Task: find the biaxial strain in the (10-10) plane that gives Ga2In2As3P (P3m1) a volume per atom of 26.5 Å³, within 0.1 Å³. The answer comes from PBE calculations done in CP2K. The available settings are 0, +1, +2 and +3 %, and no others can be run.

A first run at 0 % gives 26.1 Å³.

So far the result is too low. It is known that stretching a crystal usually gives it more volume. This points to +1 % as the next setting, which gives 26.5 Å³.

This result is close enough to the target, so no further run is needed.